This search looks for the biaxial strain in the (010) plane that gives SiGeP2O (P2_1) a band gap of 1.55 eV, to within 0.01 eV. Each run is an r2SCAN calculation in VASP. The possible settings are 0, +0.5, +1 and +1.5 %. Values between them were not calculated.

The search starts at 0 %. This gives 1.50 eV. A result that is too low at an extreme setting leaves settings on one side only. The search therefore continued with +1 %. This run gave 1.59 eV.

A straight line through the last two runs reaches the target at about +0.56 %. The nearest available setting is +0.5 %. It gives 1.55 eV. This is close enough to the target. The search took three runs in all.